The task is to find, among 10 films that contain aluminium, one with an electron affinity of 2.83 eV, within 0.06 eV. Candidates are calculated one after another with r2SCAN+D3(BJ) in the unnamed code. From earlier calculations we already know the mean nearest-neighbour distance of every candidate, as the following table shows.

| candidate | crystal structure | film | mean nearest-neighbour distance (Å) |
|---|---|---|---|
| GaAlP2(110) | I-42d | 5.8 Å | 2.33 |
| AlGa2N3(110) | – | 10 Å, Al at the surface | 1.87 |
| ZnAlInO4(11-20) | R3m | 8.2 Å | 1.90 |
| GaAlN2(100) | P-4m2 | 7.9 Å | 1.86 |
| Al3GaO6(11-20) | R-3 | 9.8 Å | 1.80 |
| Al2GaInN4(100) | I-4 | 11.3 Å | 1.88 |
| Al2InAsN2(11-20) | P3m1 | 7.0 Å | 1.98 |
| Al2O3(10-11) | R-3c | 9.9 Å | 1.79 |
| NbAlO4(010) | Pbcn | 5.6 Å | 1.79 |
| AlN(11-20) | P6_3/mmc | 8.3 Å | 1.88 |

For films that contain aluminium, earlier results suggest that the electron affinity is mostly larger where the mean nearest-neighbour distance is larger. We use this as a guide.

First, Al3GaO6(11-20) is calculated, with a result of 3.72 eV.

This is too high, so we move to a crystal with a smaller mean nearest-neighbour distance: Al2O3(10-11), with 1.79 Å. It gives 2.87 eV.

This crystal therefore meets the target of 2.83 eV, and the search is complete.